The objective is to find, among 11 films that contain oxygen, a crystal whose ionisation energy is 7.88 eV within 0.07 eV. Each candidate is calculated separately with HSE06 in VASP. All crystal structures had been relaxed with PBEsol before the present calculations were made.

The table below lists the band gap of each candidate, as known from earlier calculations.

| candidate | crystal structure | film | band gap (eV) |
|---|---|---|---|
| GaInO3(10-10) | P6_3/mmc | 11.5 Å | 2.528 |
| MgZn3O4(11-20) | P3m1 | 8.1 Å | 3.342 |
| YNbO4(001) | P2/c | 13.1 Å | 4.922 |
| TiO2(001) | rutile | 5.9 Å | 4.286 |
| WO3(11-20) | P6/mmm | 12.3 Å | 1.660 |
| Ge3S2O4(101) | – | 7 Å, S at the surface | 2.070 |
| SiO2(0001) | P3_221 | 9.1 Å | 5.368 |
| Y2TeO2(100) | I4/mmm | 3.9 Å | 2.032 |
| NaNO2(100) | Imm2 | 8.9 Å | 4.202 |
| TeO2(100) | P4_32_12 | 9.6 Å | 3.857 |
| NaTaO3(001) | Pnma | 10.9 Å | 4.415 |

For films that contain oxygen, earlier results indicate that the ionisation energy is mostly higher where the band gap is larger. This trend is used to select the next candidate.

Starting with MgZn3O4(11-20), the calculation yields an ionisation energy of 6.97 eV. Since the result falls short of the target, the next candidate should have a larger band gap. This is TiO2(001) (4.286 eV), which gives 7.85 eV. This crystal matches the target of 7.88 eV within the tolerance. The search ends after two runs.